For MgZn2O3 (I-4m2), the biaxial strain in the (110) plane that gives a volume per atom of 12.481 Å³, within 0.010 Å³, is sought here with PET-OMat-S in UPET. The accessible settings are limited to -1, 0, +1 and +2 %, and no intermediate values can be run.

A first run at −1 % yields 12.260 Å³.
So far the result is too low, and stretching a crystal usually gives it more volume. This points to 0 % as the next setting, which yields 12.337 Å³.
From a linear estimate through the last two runs, the target lies near +1.9 %. The run at +2 %, the closest available, gives 12.476 Å³.
The search is complete, since this value is within the tolerance.